Finding the biaxial strain in the (0001) plane that gives BP (wurtzite) a set c-axis lattice thermal conductivity at 300 K

The task: find the biaxial strain in the (0001) plane that gives BP (wurtzite) a c-axis lattice thermal conductivity at 300 K of 358.81 W/(m K), within 4.00 W/(m K). We calculate with PET-OMAD-S in UPET. We restrict the search to the settings we can compute, which are -1, 0, +1 and +2 %.

We begin with +1 %. This gives 348.67 W/(m K).

This is below the target. We do not yet know the direction, so a second run at +2 % follows. It yields 323.09 W/(m K).

The last step goes the wrong way. We turn to 0 %, on the other side. It gives 366.44 W/(m K).

The search ends without a match. Results for 0 % and +1 % bracket the target of 358.81 W/(m K), but both miss the tolerance. We report 0 % as the closest, at 366.44 W/(m K). Linear interpolation puts the target near +0.4 %.